We searched for the share of S replaced by Se that gave AgGaS2 (I-42d) a lattice parameter c of 10.8038 Å, within 0.0300 Å. The calculations used PET-MAD-S 1.6 in UPET. We could run the calculations at 0, 25, 50, 75 and 100 % and at no other settings.

We started at 100 %. The result was 10.9868 Å. The first run had used the setting at one end of the range. Its result was too high. Only settings on one side were left. The next was 50 %. It gave 10.6998 Å. From the last two runs, a straight line gave about 68 %. We took 75 %, the closest available. It gave 10.7838 Å. That met the tolerance. The search was over after three runs.